Choice of a crystal among crystals that contain oxygen by effective electron mass

The task is to find, among 12 crystals that contain oxygen, one with an effective electron mass of 0.71 mₑ within 0.04 mₑ. Candidates are calculated one by one with rev-vdW-DF2 in VASP. The crystal structures were relaxed with PBE beforehand. Earlier calculations give the band gap of each candidate:

```
candidate   structure  band gap (eV)
Ba3Nb2ZnO9      P-3m1            2.9
CaSn2PbO6      P4/mmm            1.2
MgGeO3           C2/c            2.4
K2SiO3           C2/c            2.6
BaZrAl2O6         R32            3.0
BaSrZrTiO6         Pm            2.2
GeCO4              Cc            3.2
TiSnPb2O6        P4mm            2.1
ZrTiO4         P4/nbm            2.9
LaYAl2O6          R32            4.5
NbAlPb2O6        I4mm            2.6
SiCO4              Cc            5.6
```

Among crystals that contain oxygen, a larger band gap has mostly gone with a larger effective electron mass in earlier results, and the search uses this as a guide.

The first candidate is TiSnPb2O6, with an effective electron mass of 0.55 mₑ. Too low, so the search moves to a larger band gap. The choice is BaSrZrTiO6, with 2.2 eV, which gives 0.69 mₑ. This is the crystal that was looked for, and the search stops here.